The question here is which of the 8 crystals with the Heusler structure comes to a net spin moment per atom of 0.887 μB, to within 0.030 μB. Calculations are done one candidate at a time, with LDA in SIESTA. The crystal structures had been relaxed beforehand with PBEsol, not with the method used for these calculations. Values of density of states near the Fermi level from earlier calculations are listed for every candidate below.

<table>
<tr><th>candidate</th><th>DOS within 0.2 eV of the Fermi level (states/eV per atom)</th></tr>
<tr><td>TaMn2Al</td><td>0.8</td></tr>
<tr><td>V2MnSi</td><td>1.4</td></tr>
<tr><td>MnNi2Si</td><td>0.7</td></tr>
<tr><td>HfCo2Sn</td><td>0.9</td></tr>
<tr><td>MnGaCo2</td><td>0.6</td></tr>
<tr><td>Mn2AlW</td><td>0.9</td></tr>
<tr><td>ZrCo2Sn</td><td>0.7</td></tr>
<tr><td>ZrGaCo2</td><td>1.0</td></tr>
</table>

Among crystals with the Heusler structure, a higher density of states near the Fermi level has mostly gone with a smaller net spin moment per atom in earlier results. The search used this as a guide.

1. Starting with TaMn2Al, the calculated net spin moment per atom is 0.494 μB.
2. As the result falls short of the target, the next candidate has a lower density of states near the Fermi level. MnGaCo2 (0.6 states/eV per atom) yields 1.020 μB.
3. As the result exceeds the target, the next candidate has a higher density of states near the Fermi level. MnNi2Si (0.7 states/eV per atom) yields 0.902 μB.

This crystal is therefore the one sought, and the search ends here.